### K4Cd2CS2 (P4/mmm): density against pressure

Target: density of K4Cd2CS2 (P4/mmm) at 3.028 g/cm³ ± 0.020 g/cm³. Variable: pressure. Method PET-OMat-S, program UPET. Runs are available only at 0, 0.5, 1, 1.5 and 2 GPa.

At 0 GPa: 2.994 g/cm³.

Because pressure raises the density, a value that is too low calls for a step toward 1 GPa. Run at 1 GPa: 3.151 g/cm³.

Since the target falls between 0 GPa and 1 GPa, the next run is at 0.5 GPa. It gives 3.077 g/cm³.

Neither 0 GPa nor 0.5 GPa gives a value within tolerance, although the target of 3.028 g/cm³ lies between the two results and no setting exists between them. 0 GPa is nearer, at 2.994 g/cm³. Interpolated setting for the target: about 0.20 GPa.

Summary of all runs above, oldest first:

| pressure (GPa) | density (g/cm³) |
|---|---|
| 0 | 2.994 |
| 1 | 3.151 |
| 0.5 | 3.077 |